## Screening crystals of space group R-3c for a target volume per atom

This entry searches 9 crystals of space group R-3c for a volume per atom of 21.109 Å³ within 0.400 Å³, calculating one candidate at a time by PET-OMAD-S in UPET 0.3.1. I list the candidates with their mean atomic mass, which is known in advance.

```
candidate  mean atomic mass (u)
Al5W                      53.12
CuAu2Sn3                 135.60
LiNbO3                    29.57
CdGeO3                    46.61
Pd2PtBi3                 172.48
Zr3N                      71.92
Ti2O3                     28.75
Mo2O3                     47.98
Ba3W2O9                   65.98
```

For crystals of space group R-3c, earlier results show that a larger volume per atom mostly comes with a higher mean atomic mass. This guides my choice among the candidates. Beginning with Pd2PtBi3, I get 22.233 Å³. That is too high, so I turn to a crystal with a lower mean atomic mass: CuAu2Sn3, whose mean atomic mass is 135.60 u. It gives 21.178 Å³. This crystal fits 21.109 Å³, and it ends the search after two runs.